**Search over strain along [0001] under uniaxial stress for a specified net spin moment per atom of V2CN (P-3m1)**

This memo sets out a search for the strain along [0001] under uniaxial stress giving V2CN (P-3m1) a net spin moment per atom of 0.092 μB within 0.006 μB, using PBEsol calculations in VASP. Runs are limited to -2, -1, 0, +1 and +2 %, and no intermediate settings are available.

The initial run was made at 0 % and gave 0.109 μB. Too high, and the direction is not yet known, so a second point was taken at −1 %, giving 0.125 μB. On a linear estimate the target lies at roughly +1.1 %, so the next run was at +1 %. It gives 0.088 μB. That lies within tolerance, and no further runs are needed.